The target is a band gap of 2.50 eV for BaO (rock salt), with a tolerance of 0.04 eV. Runs with r2SCAN in VASP are made at different values of the share of Ba replaced by Sr until it is met. The atomic positions and cell shapes had been optimised with PBE in advance. No settings other than 0, 25, 50, 75 and 100 % can be run.

The initial run is made at 100 % and gives 3.76 eV. The first run used an extreme setting, and its value was too high. Only settings on one side therefore remain. The next run uses 75 %. It gives 2.93 eV.

The last change brought the value closer without reaching the target. A further step to 50 % gives 2.63 eV. Since the last step fell short, the setting is pushed further to 25 %. The result is 2.52 eV. This lies within the tolerance of the target, and the search ends.